# A target band gap among crystals that contain niobium

Which of 13 crystals that contain niobium has a band gap of 3.05 eV, within 0.20 eV, is determined by calculating the band gap for one candidate at a time with G0W0@PBEsol in VASP 6.6.1. Before these calculations, the structures were relaxed with r2SCAN. Values of mean atomic mass, already known, are tabulated for the candidates below.

```
candidate,mean atomic mass (u)
K2TaNbO6 (Fm-3m),45
NaNbO3 (Amm2),33
TaNbAl2O8 (Cm),38
YNbO4 (Cmmm),41
LiNbO3 (Amm2),30
LiNbO3 (R3c),30
KNbO3 (Amm2),36
ScNbO4 (P-4m2),34
ScTaNbAlO8 (Cm),39
NaNbO3 (R3m),33
NbC (WC type),52
RbNbO3 (Amm2),45
NbMoN2 (P-6m2),54
```

Earlier results for crystals that contain niobium show that those with a higher mean atomic mass mostly have a smaller band gap. For crystals that contain niobium, this is used to guide the choice.

1. The search starts with LiNbO3 (R3c), which gives 5.18 eV.
2. With the result too high, ScTaNbAlO8 is calculated next, as its mean atomic mass of 39 u is higher. The value obtained is 5.32 eV.
3. Contrary to the rule of thumb, the value for ScTaNbAlO8 lies further from the target. The mean atomic mass is therefore not the only factor, and the search goes on. A higher mean atomic mass is sought because the last value is too high. The candidate NbC (52 u) is taken and gives 0.00 eV.
4. A lower mean atomic mass is sought because the last value is too low. The candidate YNbO4 (41 u) is taken and gives 3.84 eV.
5. As the last value lies above the target, K2TaNbO6, with a higher mean atomic mass of 45 u, follows. It yields 3.02 eV.

This crystal is therefore the one sought, and the search ends after five runs.